The surface energy of Ru (hcp) depends on the thickness of a film with (11-20) faces. The aim is a value of 3.437 J/m², within 0.005 J/m². The runs use PBE in VASP 6.6.1. Calculations are available only at 5.4, 6.8, 8.2 and 9.5 Å.

The search starts at 5.4 Å. The result is 3.331 J/m². A value that is too low came from the first run. That run used a setting at the end of the range. The remaining candidates all lie on one side. 6.8 Å comes next. The result is 3.377 J/m².

The value moved toward the target but did not reach it. A run further on, at 9.5 Å, gives 3.438 J/m². The target of 3.437 J/m² is reached within the tolerance. The search ends after three runs.